## Among crystals of space group Cm, a crystal with the wanted maximum zone-centre phonon frequency without LO shift

The question for this entry: which of 11 crystals of space group Cm has a maximum zone-centre phonon frequency without LO shift of 1228.4 cm⁻¹, within 40.0 cm⁻¹? We calculate the maximum zone-centre phonon frequency without LO shift with SevenNet-0 in SevenNet, one candidate at a time.

Before starting, it helps to have the mean nearest-neighbour distance of each candidate at hand. These values come from earlier calculations:

| candidate | mean nearest-neighbour distance (Å) |
|---|---|
| GePb4C3 | 2.120 |
| TaSi5Ge3C3 | 2.032 |
| Al3GaSe6 | 2.462 |
| Co4Cu | 2.460 |
| K3TaNb2O9 | 2.100 |
| MgCo3O4 | 1.988 |
| Hf2Ti3C2N3 | 2.170 |
| Ge6TeSe5 | 2.662 |
| ZnIn4GeN6 | 2.016 |
| Si5Ge2C5 | 1.841 |
| Sc2GaBiO6 | 2.061 |

A useful guide for crystals of space group Cm: in earlier results, a larger mean nearest-neighbour distance mostly came with a lower maximum zone-centre phonon frequency without LO shift. We choose candidates with this in mind. Our first calculation is for Ge6TeSe5: 178.7 cm⁻¹. That is too low, so next we take a crystal with a smaller mean nearest-neighbour distance: ZnIn4GeN6, whose mean nearest-neighbour distance is 2.016 Å. It gives 603.1 cm⁻¹. The result is below the target. We move to a smaller mean nearest-neighbour distance and pick Si5Ge2C5 (1.841 Å), which gives 1236.6 cm⁻¹. That is close enough to 1228.4 cm⁻¹, and this crystal is the one we were after.